The task is to find the biaxial strain in the (001) plane at which TaSiC2 (Pm) has a mean nearest-neighbour distance of 1.932 Å. A deviation of 0.001 Å is allowed. Each run is a calculation with MACE-MPA-0, done in MACE. The runs can be done at -2, -1, 0, +1 and +2 %. No other settings are possible.

We start at 0 %. The result is 1.937 Å. We have a value that is too high. It is known that stretching a crystal usually moves its atoms apart. This points to -2 % as the next setting. That run gives 1.926 Å.

A straight line through the last two runs reaches the target at about -0.9 %. The nearest setting available is -1 %. It gives 1.932 Å. This meets the target of 1.932 Å within the tolerance. The search took three runs.